### Screening crystals that contain palladium for a target density

Among 10 crystals that contain palladium, which one has a density equal to 2.6 g/cm³, to within 0.2 g/cm³? We answer this by calculating the density of candidates in turn, using PBE in VASP. The table lists the candidates together with their mean atomic masses, which are already known.

| candidate | mean atomic mass (u) |
|---|---|
| PdBi2 (I4/mmm) | 175 |
| MnFePd6 (P4/mmm) | 94 |
| HgPd5 (P3m1) | 122 |
| LaGa2Pd (Cmmm) | 96 |
| K2PdCl4 (P4/mmm) | 47 |
| FePd2Pt (Fmmm) | 116 |
| Fe7Pd (Im-3m) | 62 |
| CdPd (WC type) | 109 |
| FePd (NiAs type) | 81 |
| InAgAuPd (P3m1) | 132 |

In earlier results for crystals that contain palladium, those with a higher mean atomic mass have mostly had a higher density, so we choose candidates with this in mind.

1. The first candidate is MnFePd6, whose density comes out at 10.5 g/cm³.
2. The result is above the target. The next candidate should have a lower mean atomic mass, and K2PdCl4, at 47 u, gives 2.5 g/cm³.

This is the crystal we were looking for, so the search ends here.